Calculations with PBE in SIESTA 5.4.2 were used to determine at which biaxial strain in the (001) plane the volume per atom of BaFe2PbO6 (P4/mmm) comes to 12.14 Å³, within 0.02 Å³. Runs are available at -2.4, -1.6, -0.8 and 0 % and at no other settings, which means the setting in question can only be one of these.

Starting at 0 %, the calculation gives 12.19 Å³. It is known that stretching a crystal usually gives it more volume. With the current value too high, this pointed the search toward -1.6 %, and the run there gave 11.98 Å³. With the target enclosed by the runs at -1.6 % and 0 %, the calculation is repeated at -0.8 %, in between, yielding 12.08 Å³. The settings -0.8 % and 0 % sit next to each other and their results enclose 12.14 Å³, but both fall outside the tolerance. Of the two, 0 % comes closest, at 12.19 Å³. A straight line drawn between the results meets the target at roughly -0.36 %.